## The density of crystals that contain titanium: locating a match

Which of 10 crystals that contain titanium has a density of 6.381 g/cm³, within 0.200 g/cm³? We calculate the density one candidate at a time with PBE in VASP 6.6.1. The candidates and their known mean atomic masses:

```
candidate    structure  mean atomic mass (u)
TiC        zinc blende                    30
Ti2Nb2Ge        I4/mmm                    71
TiO2              I4/m                    27
TiC2              Fddd                    24
Ti2Hg            F-43m                    99
Ti3TaSi8          C222                    46
Ti4Bi2Te         P-4m2                   105
Ti2Si3            R-3m                    36
MgTi2N2          P-3m1                    30
TiPdSe2         P4/mmm                    78
```

For crystals that contain titanium, earlier results link a higher mean atomic mass mostly to a higher density. We pick candidates with this in mind.

A first calculation for TiPdSe2 yields 7.706 g/cm³.

We need a lower mean atomic mass and take Ti3TaSi8, with 46 u. It returns 5.321 g/cm³.

That is too low, so we take a crystal with a higher mean atomic mass: Ti2Nb2Ge, with 71 u. It gives 6.382 g/cm³.

With this the target 6.381 g/cm³ is reached, and this crystal is our answer. The search uses three runs.